### Tuning the lattice parameter c of CaGa4O7 (C2/c) by share of Ga replaced by Al

The share of Ga replaced by Al is sought at which CaGa4O7 (C2/c) has a lattice parameter c of 5.5871 Å, with a tolerance of 0.0090 Å. Calculations with PBE in the unnamed plane-wave code decide the question. Calculations are available only at the following settings: 0, 25, 50, 87.5 and 100 %.

The search begins at 0 %, where the value obtained is 5.6814 Å. With 50 %, the next run gives 5.5860 Å. This setting was chosen because the first run, made at the outermost available setting, gave a value above the target, which leaves settings on one side only. The result lies within the tolerance, so the search ends here.